The aim was to find the biaxial strain in the (010) plane at which the density of CaZn2CdO4 (Amm2) reached 4.68 g/cm³ within 0.01 g/cm³. This was determined from PET-OMat-S+D3(BJ) calculations in UPET. The grid of settings comprised -1.5, 0, +1.5 and +3 % only.

The initial setting was 0 %, giving 4.78 g/cm³.

Because stretching a crystal usually lowers its density, and the result up to that point was too high, +3 % was chosen next. It gave 4.68 g/cm³.

This was within the tolerance, and the search ended.